This search seeks the pressure for which the lattice parameter a of Li2TiMoO6 (P4/mmm) equals 3.824 Å within 0.006 Å. All runs are vdW-DF calculations in SIESTA. Only the settings 0, 5, 10 and 20 GPa are available for calculation.

The search starts at 0 GPa, which gives 3.888 Å. The search has so far given a value that is too high. We used the fact that pressure usually shortens the lattice parameters to choose the next setting. That setting is 10 GPa. The result is 3.823 Å. At 10 GPa, the result of 3.823 Å meets the target. This required two runs.